Among 11 crystals that contain strontium, a crystal is sought whose elastic constant C13 equals 26.21 GPa to within 3.00 GPa. Candidates are calculated one after the other with PBEsol in GPAW.

Values of the mean nearest-neighbour distance, known from earlier calculations, are tabulated below for all candidates.

```
candidate  structure  mean nearest-neighbour distance (Å)
SrLi2Ga2      I4/mmm                               2.7049
SrMgTe2       P4/mmm                               3.1625
CsSr2AsI2      P-6m2                               3.3476
Ba2SrSi6       P-3m1                               2.6842
BaSrZr2O6     P4/mmm                               2.2462
NaSrSb         P-62m                               3.2270
SrAlGeH         P3m1                               2.1248
BaSrHf2O6     P4/mmm                               2.2338
SrMgS2        P4/mmm                               2.8299
SrCaO2         P-6m2                               2.4549
RbSr2AsI2      P-6m2                               3.3202
```

The choice is guided by earlier results for crystals that contain strontium, in which those with a larger mean nearest-neighbour distance mostly have a lower elastic constant C13.

The search begins with BaSrHf2O6, which gives 77.68 GPa.

The result lies above the target. Moving to a larger mean nearest-neighbour distance, the next candidate is NaSrSb, at 3.2270 Å, and it gives 19.04 GPa.

A straight line through the last two results puts the target at a mean nearest-neighbour distance of about 3.1056 Å. SrMgTe2 comes nearest among those left, at 3.1625 Å. It gives 15.36 GPa.

Against the rule of thumb, SrMgTe2 lies further from the target than the previous candidate. The mean nearest-neighbour distance alone therefore does not determine the result, and the search proceeds. With the value too low, SrMgS2 is chosen next for its smaller mean nearest-neighbour distance of 2.8299 Å. Its result is 24.46 GPa.

The result matches the target of 26.21 GPa, so this is the crystal that was looked for.